Band gap of ZnAlInTe2S2 (C2) as a function of biaxial strain in the (100) plane

At which biaxial strain in the (100) plane does the band gap of ZnAlInTe2S2 (C2) reach 0.87 eV, within 0.01 eV? This is determined by calculations with LDA in Quantum ESPRESSO. The geometries were taken from an earlier relaxation with r2SCAN. No settings other than -1.6, -0.8, 0, +0.8 and +1.6 % were considered in the calculations.

The first run, at +1.6 %, gives 0.75 eV.

The extreme setting used first gave too low a value. Consequently, only the settings on one side were left to be tried, and the run with +0.8 % followed, yielding 0.78 eV.

A linear estimate through the last two results gives about −1.60 %. The closest available setting, −1.6 %, is used next and yields 0.87 eV.

The target 0.87 eV is thereby reached within the tolerance, and no further runs were made.

The runs are summarized in the following table in the order in which they were made.

| strain (%) | band gap (eV) |
|---|---|
| 1.6 | 0.75 |
| 0.8 | 0.78 |
| −1.6 | 0.87 |